### Finding the pressure at which LaMnPS (P4/nmm) reaches a target lattice parameter a

At which pressure does the lattice parameter a of LaMnPS (P4/nmm) come to 3.76 Å, within 0.01 Å? This is determined with PBEsol in VASP. Runs exist for 0, 4, 8 and 12 GPa and for no other setting.

We start at 0 GPa, which gives 3.80 Å. Because pressure usually shortens the lattice parameters, a value that is too high calls for 4 GPa. This gives 3.76 Å. The result matches the target of 3.76 Å within tolerance, and no further runs are needed.